# Solution: choosing the pressure that gives LiGe2BiO6 (P4/mmm) its wanted mean nearest-neighbour distance

Problem: at which pressure does the mean nearest-neighbour distance of LiGe2BiO6 (P4/mmm) reach 1.9935 Å, within 0.0020 Å? Calculations with PBE in VASP 6.6.1 answer this. Results can be obtained for 0, 3, 6, 9 and 12 GPa, and for no other settings.

A first calculation at 0 GPa yields 2.0353 Å.
The value so far is too high. Since pressure usually brings the atoms closer together, the next setting is 3 GPa, which gives 2.0239 Å.
By a linear estimate from the last two runs, the target lies near 11.0 GPa. The closest setting available, 12 GPa, gives 1.9946 Å.
This is within the tolerance, so the search ends here.